The density of WMoSe4 (Pmmn) as a function of strain along [001] under uniaxial stress

The question here concerns WMoSe4 (Pmmn): for what strain along [001] under uniaxial stress is its density equal to 8.95 g/cm³, within 0.01 g/cm³? I address it with PET-OMAD-S+D3(BJ), as implemented in UPET 0.3.1. Calculations are available only at the following settings: -4.5, -3, -1.5 and 0 %.

A first calculation at 0 % yields 8.79 g/cm³. The value so far is too low. Since stretching a crystal usually lowers its density, I move to −1.5 %, which gives 8.87 g/cm³. A linear estimate from the last two results places the target near −3.0 %. I therefore ran at −3 %, the closest setting available, which gives 8.94 g/cm³. This meets the target of 8.95 g/cm³ within the tolerance, which concludes the search.